This entry identifies which of 16 crystals of 5 elements has a formation energy of −2.439 eV/atom, within 0.100 eV/atom. It calculates the formation energy for one candidate at a time with MACE-MPA-0 in MACE.

The table below lists the mean nearest-neighbour distance for each candidate, taken from earlier calculations.

| candidate | mean nearest-neighbour distance (Å) |
|---|---|
| KLaZrBiO6 (F-43m) | 2.28 |
| SrCaHfTiO6 (F-43m) | 2.15 |
| BaCaLuAsO6 (P4/nmm) | 2.08 |
| Al2Ga2Sb2PN (P2) | 2.21 |
| CoNiPdRuSi8 (Cm) | 2.34 |
| Ba2SrCaZr4O12 (I4/mmm) | 2.27 |
| CaLiLaHf3O9 (P3m1) | 2.08 |
| TaCrWAsP2 (Cm) | 2.45 |
| Al2GaSb3As4P2 (Cm) | 2.51 |
| SrHfSnPbO6 (P4/mmm) | 2.23 |
| Sr4TaNbAl2O12 (I4/mmm) | 2.11 |
| LaZrAlPbO6 (F-43m) | 2.11 |
| BaSrTiRuO6 (P4/nmm) | 2.15 |
| AlGa3In2As5P (Cm) | 2.49 |
| Sr4ZrHf2SnO12 (P2/m) | 2.18 |
| MgAlIn3CdO8 (R3m) | 2.05 |

The search relies on a trend from earlier results for crystals of 5 elements: where the mean nearest-neighbour distance is larger, the formation energy is mostly higher as well.

Starting with SrCaHfTiO6, the search obtains −3.358 eV/atom.

The result falls short of the target. The search moves to a larger mean nearest-neighbour distance and takes Ba2SrCaZr4O12 (2.27 Å), which gives −3.334 eV/atom.

Since the value lies below the target, the search picks CoNiPdRuSi8, whose mean nearest-neighbour distance of 2.34 Å is larger. It gives −0.345 eV/atom.

A straight line through the last two results puts the target at a mean nearest-neighbour distance of about 2.29 Å. Among the remaining candidates, KLaZrBiO6 comes nearest (2.28 Å) and gives −2.399 eV/atom.

With this match, the search concludes after four runs.